Using vdW-DF-cx in SIESTA 5.4.2, we calculate the band gap of GaSe (P6_3/mmc) at several settings of the biaxial strain in the (0001) plane, looking for the one that gives 0.428 eV within 0.030 eV. Runs are available at -0.8, 0, +0.8 and +1.6 % and at no other settings.

A first calculation at 0 % yields 0.797 eV. Since the value is too high and one run gives no direction, we probe at +1.6 %. This gives 0.431 eV. That is within the tolerance, and no further runs are needed.